Screening crystals that contain hafnium for a target volume per atom

Among 16 crystals that contain hafnium, I am looking for one with a volume per atom of 27.48 Å³, within 0.50 Å³. I calculate the volume per atom one candidate at a time with PBE in VASP 6.6.1.

The candidates are listed below with their known values of mean atomic mass.

| candidate | structure | mean atomic mass (u) |
|---|---|---|
| HfPb2 | CdI2 type | 198 |
| HfS4 | P4/mmm | 61 |
| Hf4C | P6/mmm | 145 |
| Hf2F3 | Pm-3m | 83 |
| Hf2As3 | Pm-3m | 116 |
| Hf2SeS3 | P-3m1 | 89 |
| Hf3Ru | Cu3Au type | 159 |
| Hf3H4 | I4/mmm | 77 |
| HfSi2B2 | P-6m2 | 51 |
| Hf3CrF | Pm-3m | 121 |
| HfAl3N | Pm-3m | 55 |
| Hf2AlN3 | P6_3mc | 71 |
| HfC | Imm2 | 95 |
| HfTi2Ge3 | Immm | 82 |
| HfMo3 | Cu3Au type | 117 |
| BaHf3H2 | P4/mmm | 112 |

To choose the next candidate, I relied on earlier results for crystals that contain hafnium: in these, a higher mean atomic mass mostly comes with a larger volume per atom. The first calculation, for BaHf3H2, gives 19.81 Å³. The value is too low. So the next pick is HfPb2, whose mean atomic mass is higher, at 198 u. It gives 27.52 Å³. This is the crystal I was looking for, so the search ends after two runs.